# Finding the thickness of a film with (110) faces that gives MgO (rock salt) a chosen electron affinity

The question here is at which thickness of a film with (110) faces the electron affinity of MgO (rock salt) reaches 2.37 eV, within 0.01 eV. We answer it with r2SCAN calculations in VASP 6.6.1. We took the structures as relaxed with PBEsol and did not relax them again. Keep in mind that runs are possible only at 6, 8.9, 11.9 and 14.9 Å, and at no other setting.

The first run is at 11.9 Å, and it gives 2.16 eV.
That is too low, and from one run we can't tell which way to go. So we try 8.9 Å as well, which gives 2.23 eV.
The direction was right, the step was too small. So we continue to 6 Å and get 2.37 eV.
That is within the tolerance, and the search stops after three runs.